Adjusting the share of Ba replaced by Sr to obtain a target formation energy for BaSi2 (P4_332)

The question addressed here was at which share of Ba replaced by Sr the formation energy of BaSi2 (P4_332) would equal −0.4638 eV/atom to within 0.0010 eV/atom. It was answered with r2SCAN+rVV10 calculations in the unnamed plane-wave code. The grid of settings comprised 0, 25, 50, 75 and 100 % only.

Starting at 0 %, we obtained −0.4661 eV/atom. A value that was too low came from the first run, which used an extreme setting. The remaining settings all lay on one side, so 50 % was taken next, with a result of −0.4552 eV/atom.

With the target between the values obtained at 0 % and 50 %, a run at the intermediate setting 25 % was performed, yielding −0.4607 eV/atom. The settings 0 % and 25 % are neighbours, and the target of −0.4638 eV/atom lay between their results. Neither result fell within the tolerance, so the search ended without a match. The closest was 0 % at −0.4661 eV/atom. A linear estimate between the two put the target near 11 %.